I sought the share of S replaced by Se at which the band gap of Na2S3 (Cmc2_1) comes to 1.28 eV with a tolerance of 0.03 eV, running r2SCAN calculations in GPAW 26.7.0 at several settings. Calculations are available only at the following settings: 0, 16.7, 66.7, 83.3 and 100 %.

The run at 83.3 %, with which I began, gives 0.91 eV.

The result falls short of the target. To learn which way to proceed, I ran a second calculation at 16.7 %, with the result 1.29 eV.

This lies within the tolerance of the target, so I end the search here, after two runs.